The question is which of 15 films that contain sodium has an ionisation energy of 4.71 eV, within 0.10 eV. We calculate the ionisation energy with PBE in GPAW, one candidate at a time. Each candidate's band gap is already known from earlier calculations, and the table shows them.

| candidate | crystal structure | film | band gap (eV) |
|---|---|---|---|
| NaInF4(11-20) | R-3m | 7.8 Å | 4.1 |
| NaLaTi2O6(100) | I-42m | 8.2 Å | 2.3 |
| Na4SnS4(001) | P-42_1c | 14.0 Å | 2.0 |
| Na5I2Cl3(100) | C2/m | 6.1 Å | 3.2 |
| NaF(001) | rock salt | 9.4 Å | 5.6 |
| Na2MgZnSb2(100) | – | 9 Å, Mg at the surface | 0.3 |
| Na2SO4(001) | Fddd | 6.2 Å | 4.6 |
| NaMgAs(001) | P4/nmm | 21.6 Å | 1.0 |
| NaC(110) | I4_1/acd | 7.2 Å | 3.4 |
| NaAgBrCl(11-20) | R3m | 8.3 Å | 2.4 |
| Na4H3F(110) | P4/mmm | 9.6 Å | 3.4 |
| Na2HgO2(110) | I4/mmm | 4.9 Å | 2.0 |
| NaGe2N3(110) | Cmc2_1 | 15.1 Å | 2.0 |
| NaAgO(110) | half-Heusler | 6.0 Å | 0.5 |
| NaCl(001) | rock salt | 14.0 Å | 5.0 |

We can lean on what is known for films that contain sodium. There, those with a larger band gap have mostly shown a higher ionisation energy, and this guides the choice.

So we try NaF(001) first, and the ionisation energy is 6.80 eV. The result is above the target, so we pick a crystal with a smaller band gap, namely Na5I2Cl3(100) at 3.2 eV, and get 5.73 eV. The linear estimate says a band gap of about 0.9 eV. The best match left is NaMgAs(001), with 1.0 eV, and it comes out at 3.00 eV. A straight line through the last two results puts the target at a band gap of about 2.4 eV. Of the crystals left, NaAgBrCl(11-20) comes nearest with 2.4 eV, and it gives 5.72 eV. Too high. We go to a smaller band gap and take Na2HgO2(110), whose band gap is 2.0 eV. That gives 4.76 eV. So this crystal is the match, and the search ends after five runs.